Which of the crystals that contain antimony has the wanted minimum direct gap?

The goal is a minimum direct gap of 4.13 eV, within 0.10 eV. The candidates are 12 crystals that contain antimony. We calculate them one after the other with HSE06@PBE, using GPAW 26.7.0. The crystal structures were relaxed beforehand with another method, r2SCAN. We already know the mean atomic mass of all candidates. The table gives it.

\begin{tabular}{lr}
\hline
candidate & mean atomic mass (u) \\
\hline
AlGa3Sb4 (P3m1) & 90.40 \\
Na3SbO4 (P-43n) & 31.84 \\
Cs2AgSbCl6 (Fm-3m) & 70.81 \\
NaMgSb (P4/nmm) & 56.35 \\
InAlSb2 (P3m1) & 96.33 \\
Al2SbAs (P3m1) & 62.66 \\
NaSbO3 (Pnma) & 38.55 \\
AlGa2Sb3 (Pm) & 88.62 \\
YSbO4 (I4\_1/amd) & 45.78 \\
K2TaSbO6 (Fm-3m) & 47.69 \\
NaSbO3 (Cmcm) & 38.55 \\
NaSb (P2\_1/c) & 72.38 \\
\hline
\end{tabular}

Which candidate comes next? For crystals that contain antimony, earlier results help. A higher mean atomic mass there mostly means a smaller minimum direct gap.

We start with NaSb. Its minimum direct gap comes out as 1.01 eV.

The result is too low. Next comes a crystal with a lower mean atomic mass. We take Na3SbO4 (31.84 u) and get 4.11 eV.

This is the crystal we were looking for.